The pressure at which the lattice parameter c of Cs2AgSbI6 (P4/mmm) equals 11.76 Å, to within 0.06 Å, is found by calculations in UPET with PET-OMat-S. The set of settings for which results can be obtained is limited to 0, 2, 4 and 6 GPa.

The first run, at 0 GPa, gives 12.41 Å. The current result is too high. It is known that pressure usually shortens the lattice parameters. The search therefore moves to 2 GPa, which yields 11.87 Å. Not yet far enough. Continuing to 4 GPa yields 11.57 Å. Result: no setting is within the tolerance. The target 11.76 Å is bracketed by the neighbours 2 GPa and 4 GPa, but both miss it. Closest: 2 GPa, with 11.87 Å. Linear estimate for the target: about 2.7 GPa.